The goal is a crystal with a maximum zone-centre phonon frequency without LO shift of 168.1 cm⁻¹, within 30.0 cm⁻¹, from among 10 crystals of four elements. Each candidate is computed separately using SevenNet-0+D3(BJ) in SevenNet 0.13.0.

The table lists the bulk modulus of each candidate, taken from earlier calculations.

```
candidate	bulk modulus (GPa)
MgHf2ZnO6 (R3)	158.2
AlInSi2O7 (C2/m)	155.3
Si4SN4O (Cm)	117.7
Li6LaYP4 (P2/m)	65.8
BiSb3Te3Se3 (R3m)	42.8
Ga4TeSeS2 (R3m)	21.1
LiTi2BiO6 (P4/mmm)	185.0
ScGa2BiO6 (R3)	143.3
Ti2SiGeO8 (Imm2)	237.5
Ba3Zr2HfO9 (P4/mmm)	161.8
```

Earlier results for crystals of four elements show that those with a higher bulk modulus mostly have a higher maximum zone-centre phonon frequency without LO shift. This guides the choice. Starting with MgHf2ZnO6, the result is 646.8 cm⁻¹. A value above the target calls for a lower bulk modulus. The choice is BiSb3Te3Se3, whose bulk modulus is 42.8 GPa, and its result is 171.4 cm⁻¹. This crystal is the one sought, and the search ends.